### Finding a target elastic constant C11 among crystals that contain selenium

The goal is a crystal with an elastic constant C11 of 45.45 GPa. A deviation of up to 3.00 GPa is accepted. There are 11 crystals that contain selenium to choose from. We calculate them one by one with HSE06 in the unnamed plane-wave code. The table below gives the formation energy of every candidate. These values come from earlier calculations.

```
candidate,structure,formation energy (eV/atom)
Al3CuP2Se2,P-4m2,-0.7667
InAgSe2,R-3m,-0.4388
CdPbSe2,P4/mmm,-0.5510
Mg2GaAgSe4,I-42m,-0.9957
Pd3Se2,R32,-0.4048
ZnSe,R3m,-0.8714
KInSe2,R-3m,-0.9666
LiGaSe2,I-42d,-1.0457
Ca2GaAgSe4,I-42m,-1.2267
CdGeSe2,P4/mmm,-0.3803
Ga2CuAgSe4,I-4,-0.5988
```

The choice follows a trend seen in earlier results for crystals that contain selenium. Those with a higher formation energy mostly have a higher elastic constant C11. We start with Mg2GaAgSe4. The calculated elastic constant C11 is 67.91 GPa. Since the result is too high, Ca2GaAgSe4 comes next. Its formation energy of -1.2267 eV/atom is lower. The calculation gives 46.25 GPa. This meets the target of 45.45 GPa, so the search ends here.